### Searching crystals of space group Pm for a given effective hole mass

Using rVV10 in the unnamed plane-wave code, we go through 13 crystals of space group Pm one at a time, looking for an effective hole mass of 0.947 mₑ within 0.030 mₑ.

From earlier calculations we already know the band gap of each candidate:

```json
[
  {"candidate": "WMo3Se12", "band gap (eV)": 0.310},
  {"candidate": "Al4Si4Te3S", "band gap (eV)": 0.909},
  {"candidate": "BiSbAs2O8", "band gap (eV)": 3.064},
  {"candidate": "Mo2SeS3", "band gap (eV)": 0.786},
  {"candidate": "CdSn5S6", "band gap (eV)": 0.593},
  {"candidate": "WMo3S12", "band gap (eV)": 0.654},
  {"candidate": "Pt2Sn2Se5S3", "band gap (eV)": 0.409},
  {"candidate": "Ge4SeS3", "band gap (eV)": 1.166},
  {"candidate": "Al4Si4TeS3", "band gap (eV)": 1.270},
  {"candidate": "Mo4Te7Se", "band gap (eV)": 0.628},
  {"candidate": "Ge6Sn2Te3Se5", "band gap (eV)": 0.564},
  {"candidate": "Pb4Te2SeS", "band gap (eV)": 0.535},
  {"candidate": "InBiTeS2", "band gap (eV)": 0.465}
]
```

We can use a trend from earlier results. For crystals of space group Pm, the effective hole mass is mostly larger where the band gap is larger.

First up is Mo2SeS3, with an effective hole mass of 0.808 mₑ.

Below the target, so we choose Al4Si4Te3S, whose band gap of 0.909 eV is larger, and obtain 0.384 mₑ.

The result for Al4Si4Te3S moved away from the target, against the rule of thumb, so the band gap is not all that counts. We carry on with the search. Since the result is below the target, we pick Al4Si4TeS3, with a larger band gap of 1.270 eV. Result: 0.456 mₑ.

Since the result is below the target, we pick BiSbAs2O8, with a larger band gap of 3.064 eV. Result: 0.963 mₑ.

Close enough to 0.947 mₑ. This crystal is the one we were after.